We want to know the strain along [0001] under uniaxial stress for which the volume per atom of MgZnO2 (P3m1) comes to 11.840 Å³ within 0.005 Å³. Calculations with rigid-ion Morse, carried out in LAMMPS, will tell us. The calculations in this exercise can only be run at the following settings: -1, 0, +1 and +2 %.

At +2 %, where we start, the calculation gives 11.917 Å³. Our current result is too high, and we know that stretching a crystal usually gives it more volume. This tells us which side of the range to search, and the next run, with +1 %, gives 11.880 Å³. The linear estimate based on the last two runs is about −0.1 %. Since 0 % is the nearest setting we have, we run there and find 11.843 Å³. This meets the target of 11.840 Å³ within the tolerance, and the search is complete.